Calculations with PBE in Quantum ESPRESSO 7.5 are used to find out at which biaxial strain in the (100) plane the band gap of SiO2 (C222_1) equals 5.50 eV, within 0.01 eV. Only the following settings are available for runs: 0, +1, +2 and +3 %.

At 0 %, the starting point, the result is 5.56 eV.

The result at the extreme setting exceeds the target, which leaves settings on a single side. Of these, +1 % is the next to run, and it returns 5.49 eV.

The value falls within the tolerance, so no further runs are needed. In all, the search took two runs.